## Target volume per atom of HfTaNbC3 (P3m1): search over strain along [0001] under uniaxial stress

At which strain along [0001] under uniaxial stress does the volume per atom of HfTaNbC3 (P3m1) reach 11.394 Å³, within 0.009 Å³? Calculations with rev-vdW-DF2 in CP2K answer this. The available settings are limited to -3, -2, -1 and 0 %.

First run at 0 %: 11.447 Å³.

So far the result is too high, and because stretching a crystal usually gives it more volume, the search moves to -1 %: 11.388 Å³.

That is close enough to the target, so the search stops here.